**Crystals of space group P312: selection by band gap**

The task is to find which of 15 crystals of space group P312 has a band gap of 3.54 eV, within 0.30 eV. Single-candidate runs with PBE in GPAW 26.7.0 are used. For each candidate, the volume per atom from earlier calculations is as follows.

```
candidate	volume per atom (Å³)
LaTiBiO6	14.67
Ti6VW3Si6	15.10
BaMoGeO6	14.96
CaLiAlF6	12.16
Cd2BiAsS6	25.72
MoSnPbO6	14.89
AlInCu2O4	12.19
LaTiTaO6	13.81
Al10WMo	15.50
SrLiAlF6	13.32
PbSbPO6	13.37
NaCaLaBr6	34.81
LiMgAlF6	10.34
CaMoSnO6	13.76
Ti6V3WSi6	14.67
```

In earlier results for crystals of space group P312, volume per atom and band gap mostly move in opposite directions, with a larger volume per atom corresponding to a smaller band gap. Candidates are chosen accordingly.

The first candidate is Al10WMo. Its band gap comes out as 0.00 eV.

The value is below the target. The next candidate, LiMgAlF6, has a smaller volume per atom (10.34 Å³) and gives 7.45 eV.

A straight line through the previous two results gives a volume per atom of about 13.05 Å³ for the target. Next is SrLiAlF6 (13.32 Å³), the nearest remaining, with 7.26 eV.

The result is too high. Ti6VW3Si6, with a larger volume per atom of 15.10 Å³, follows and gives 0.00 eV.

The straight line through the two latest results reaches the target near a volume per atom of 14.23 Å³. The nearest candidate left is LaTiTaO6, at 13.81 Å³, which gives 3.46 eV.

This crystal satisfies the tolerance for the target value 3.54 eV, which ends the search after five runs.